## Finding the pressure that gives ZnS (P6_3mc) the wanted volume per atom

The aim here is to find the pressure at which the volume per atom of ZnS (P6_3mc) reaches 20.141 Å³, within 0.060 Å³. The calculations use PBE in the unnamed plane-wave code. Only the settings 0, 1.5, 3 and 4.5 GPa were available for the calculations.

At 1.5 GPa, the first calculation gives 19.756 Å³. The value so far is too low. Since pressure lowers the volume per atom, the next setting should lie on the side that corrects this, so we try 0 GPa, which gives 20.168 Å³. The result is within the tolerance, so the search is complete after two runs in total. Between the runs, an interpolation gives about 0.10 GPa for exactly 20.141 Å³.